Which of 10 crystals of three elements has a volume per atom of 12.98 Å³, within 0.60 Å³? Candidates are calculated one at a time with PBEsol+D4 in the unnamed code. The mean atomic mass of each candidate is already known and is listed below.

| candidate | mean atomic mass (u) |
|---|---|
| Ga2InAs3 (P3m1) | 79.84 |
| InAlN2 (P-4m2) | 42.45 |
| Au2SbCl (R3m) | 137.79 |
| Au2PCl (R3m) | 115.09 |
| Au2AsCl (R3m) | 126.08 |
| Zn3In2S6 (P3m1) | 56.19 |
| LaAlO3 (cubic perovskite) | 42.78 |
| Zn3In2Te6 (P3m1) | 108.31 |
| TlAuTe2 (I-4m2) | 164.14 |
| Zn3In2O6 (P3m1) | 47.43 |

Previous data on crystals of three elements link a higher mean atomic mass to a larger volume per atom in most cases, and that steers which candidate comes next.

A first calculation on Au2PCl returns 20.95 Å³. The result lies above the target, so the search moves to a lower mean atomic mass. Zn3In2S6, at 56.19 u, gives 20.67 Å³. Above target, so the next pick is InAlN2, whose mean atomic mass, 42.45 u, is lower. Result: 12.59 Å³. Close enough to 12.98 Å³. This crystal is the one, found after three runs.